This study searches for the strain along [0001] under uniaxial stress that brings the mean nearest-neighbour distance of NbAl10W (P312) to 2.71 Å, to within 0.01 Å, using PBEsol calculations in GPAW. Runs can be performed at -3, -2, -1 and 0 %, and at no settings in between.

The search begins at 0 %, with a result of 2.76 Å. At this point the result is too high. It is known that stretching a crystal usually moves its atoms apart. This points the search toward -1 %, where the value is 2.74 Å. Moving on in the same direction, the next run at -3 % yields 2.71 Å, as the previous step was not large enough. The value of 2.71 Å at -3 % satisfies the target of 2.71 Å, and the search is complete after three runs.